Tuning the effective hole mass of K2CaC2O6 (R-3m) through the biaxial strain in the (0001) plane

The aim of this part of the work was to locate the biaxial strain in the (0001) plane for which the effective hole mass of K2CaC2O6 (R-3m) equals 2.307 mₑ within a tolerance of 0.010 mₑ. The calculations were carried out with PBEsol+D3 in SIESTA. Structural relaxation had been carried out separately with r2SCAN before the properties were computed. Since runs are possible only at -3, -1.5, 0 and +1.5 %, the answer is restricted to these values.

An initial calculation at -1.5 % yields 2.086 mₑ. Being too low, this result called for a second run to establish the direction of change. At +1.5 %, we obtain 2.304 mₑ. This value lies within the tolerance, so the search was complete after two runs.